The density of states near the Fermi level of MnAl2Co (P4/mmm) as a function of share of Al replaced by In

The task is to find the share of Al replaced by In at which MnAl2Co (P4/mmm) has a density of states near the Fermi level of 1.00 states/eV per atom, to within 0.01 states/eV per atom. The calculations use PBE in Quantum ESPRESSO. The calculations can be set up for the following settings and no others: 0, 25, 50, 75 and 100 %.

A first run at 25 % returns 0.78 states/eV per atom. The result falls short of the target. A second run at 75 % is needed to see the trend, and it yields 0.97 states/eV per atom. The last step went the right way but not far enough. The next run, at 100 %, gives 1.00 states/eV per atom. This falls within the tolerance. The search is complete after three runs.